### Which of the crystals of three elements has the wanted maximum zone-centre phonon frequency without LO shift?

We look for a crystal among 10 crystals of three elements whose maximum zone-centre phonon frequency without LO shift is 408 cm⁻¹, within 20 cm⁻¹. The maximum zone-centre phonon frequency without LO shift is calculated with MACE-MPA-0, using MACE 0.3.16, for one candidate after the other.

The mean nearest-neighbour distance of each candidate is known from earlier calculations and is listed below.

```
candidate                   mean nearest-neighbour distance (Å)
HoNiSb (half-Heusler)                                    2.7497
KNbO3 (P4mm)                                             2.1162
SiSn3C2 (P3m1)                                           2.1669
Ni3Cu3Sn2 (P-6m2)                                        2.6021
Li2MgPb (P6_3/mmc)                                       2.8536
FeNi3Pd2 (P4mm)                                          2.5673
CaSnO2 (R3m)                                             2.2043
Ga5P4N (R3m)                                             2.2559
CeNi4Pb (Cmmm)                                           2.5512
CsGaCl3 (cubic perovskite)                               2.8317
```

For crystals of three elements, a larger mean nearest-neighbour distance has mostly gone together with a lower maximum zone-centre phonon frequency without LO shift in earlier results, and this helps us decide which candidate to try.

We begin with FeNi3Pd2. Its maximum zone-centre phonon frequency without LO shift comes out as 243 cm⁻¹.

The value falls short of the target, so we go to a smaller mean nearest-neighbour distance. For Ga5P4N (mean nearest-neighbour distance 2.2559 Å), the result is 528 cm⁻¹.

Since the result is above the target, we look for a larger mean nearest-neighbour distance. CeNi4Pb, at 2.5512 Å, gives 257 cm⁻¹.

After three runs, the search ends without a match. From the results so far and the rule that guided the search, the crystal we are looking for should have a mean nearest-neighbour distance between 2.2559 Å and 2.5512 Å. However, none of the untried candidates falls in that range. The closest result was that of Ga5P4N, at 528 cm⁻¹.